**A search among crystals of two elements for a crystal with a given elastic constant C33**

The task is to find, among 10 crystals of two elements, a crystal with an elastic constant C33 of 152.0 GPa to within 7.0 GPa. Each candidate is calculated in turn with HISS in the unnamed code. The mean nearest-neighbour distance of each candidate is known from earlier calculations and is listed in the following table.

| candidate | structure | mean nearest-neighbour distance (Å) |
|---|---|---|
| Pt3Re | I4/mmm | 2.7165 |
| ZnS | wurtzite | 2.3336 |
| V2W | I4/mmm | 2.6028 |
| Y2C | R-3m | 2.4873 |
| ScCu | CsCl type | 2.8279 |
| Lu2C | R-3m | 2.4157 |
| ScCo | CsCl type | 2.6759 |
| MgS | wurtzite | 2.4439 |
| NbAu3 | P4/mmm | 2.8869 |
| TaPd | P4/nmm | 2.6792 |

For crystals of two elements, earlier results indicate that the elastic constant C33 is mostly higher where the mean nearest-neighbour distance is larger, and the search made use of this.

1. The first calculation, for V2W, yields 296.1 GPa.
2. With the result too high, the search moves to Lu2C, whose mean nearest-neighbour distance of 2.4157 Å is smaller, and obtains 153.5 GPa.

This is the crystal that was sought, and the search ends here.